We look for the strain along [1-100] under uniaxial stress that gives SiGe3 (P-6m2) a volume per atom of 22.17 Å³, to within 0.02 Å³, using AM05 in VASP 6.6.1. The only settings we can calculate are -1, 0, +1 and +2 %.

We start at +1 % and get 22.44 Å³. The value so far is too high. Since stretching a crystal usually gives it more volume, the next run moves to 0 %, which gives 22.30 Å³.

We fit a straight line to the last two runs, which hits the target near -0.9 %. The run at -1 %, closest to that, gives 22.17 Å³. This meets the target of 22.17 Å³, so no further runs are needed.